Search over biaxial strain in the (001) plane for the volume per atom of K2Se (antifluorite)

At which biaxial strain in the (001) plane does K2Se (antifluorite) have a volume per atom of 36.91 Å³, within 0.09 Å³? To be answered by PBEsol calculations in Quantum ESPRESSO. Runs are available only at 0, +1.2, +2.4 and +3.6 %.

Initial setting 0 %, result 36.36 Å³. +1.2 % was chosen next because stretching a crystal usually gives it more volume and the value so far is too low. It gives 36.92 Å³. That meets the tolerance. No further runs needed.